**Band gap search among crystals that contain gallium**

Which of 12 crystals that contain gallium has a band gap of 1.0 eV within 0.1 eV? Candidates calculated in turn with LDA using Quantum ESPRESSO 7.5. Before the runs, all structures had been relaxed with PBE+D3(BJ).

Mean atomic mass of each candidate, already known:

```
candidate     structure  mean atomic mass (u)
ScGaO3             P3m1                  32.5
AlGaIn4Se3S3         Cm                  74.1
GaAlN2            P-6m2                  31.2
GaAuO2             P4mm                  74.7
Ga2SeS            P-3m1                  62.6
Ga4Te2SeS          P3m1                  80.6
AlGaInSe2S           Cm                  66.9
GaSbTeSe2           R3m                  95.4
GaInSeS            P3m1                  73.9
Ga3P3H2             R3m                  38.0
GaS                 R3m                  50.9
GaGeTe             R-3m                  90.0
```

Previous results for crystals that contain gallium: higher mean atomic mass, mostly smaller band gap. Used to order the candidates.

Began with GaSbTeSe2, which gives 0.0 eV. This is too low, so the next candidate has a lower mean atomic mass: Ga2SeS, with 62.6 u. It gives 1.0 eV. Accepted as the crystal looked for. Total: two runs.